The aim is to find the biaxial strain in the (001) plane at which the in-plane stress of FeNi6Os (C2/m) equals 4.27 GPa to within 1.00 GPa. Calculations were performed with PBE in the unnamed code. The computed settings are restricted to -3, -1.5, +1.5 and +3 %.

The search starts at −3 %, with a result of −11.77 GPa. It is known that more stretching needs more tensile stress. As the value so far is too low, the next run used −1.5 % and yielded −5.55 GPa. The last two results, connected by a straight line, meet the target at about +0.9 %. At +1.5 %, the closest available setting, the result is 4.71 GPa. This meets the target within the tolerance, so the search terminates.